The target is a minimum direct gap of 1.52 eV for GaB5P2N4 (Cm), with a tolerance of 0.01 eV. The setting varied is pressure, and each point is calculated with PBE+D3(BJ) in Quantum ESPRESSO 7.5. Calculations are available only at 0, 0.5, 1 and 2 GPa.

A first calculation at 0 GPa returns 1.45 eV.

Too low a value from the first run, made at the outermost setting, leaves one side to search. Running 0.5 GPa next yields 1.52 eV.

With the result this close to 1.52 eV, within the tolerance, no further runs are needed. The search took two runs.